### The mean nearest-neighbour distance of crystals of space group Cmc2_1: looking for a target value

Which of 10 crystals of space group Cmc2_1 has a mean nearest-neighbour distance of 1.9377 Å, within 0.0090 Å? To find out, the mean nearest-neighbour distance was calculated for one candidate after another with PET-OMAD-S in UPET 0.3.1.

The table below gives the mean atomic mass of every candidate, which was known beforehand.

| candidate | mean atomic mass (u) |
|---|---|
| Si2P2O | 26.82 |
| Mg2HgSe2S | 73.20 |
| AlGa2N3 | 34.74 |
| Si2SnC3 | 35.15 |
| Si2As2O | 44.40 |
| Si2N2O | 20.04 |
| Ti2N2O | 27.95 |
| Ga2O3 | 37.49 |
| B3P2N | 18.06 |
| Li2SiO3 | 14.99 |

Earlier results for crystals of space group Cmc2_1 show that those with a higher mean atomic mass mostly have a larger mean nearest-neighbour distance, and this was used to guide the choice of candidates.

First, Li2SiO3 was calculated, and the result is 1.7249 Å. The result falls short of the target, so Ti2N2O was chosen for its higher mean atomic mass (27.95 u). It gives 1.8439 Å. Based on a straight line through the last two results, the mean atomic mass needed is about 38.17 u. The closest remaining candidate is Ga2O3 (37.49 u), giving 1.8073 Å. The rule of thumb does not work for Ga2O3, whose result moved away from the target. The mean atomic mass is evidently not the whole story, and the search goes on. Since the result is too low, I moved to Si2As2O, whose mean atomic mass is higher at 44.40 u, and this gives 1.9440 Å. Since this is within the tolerance, the search ended here with the crystal that was being looked for, having needed four runs.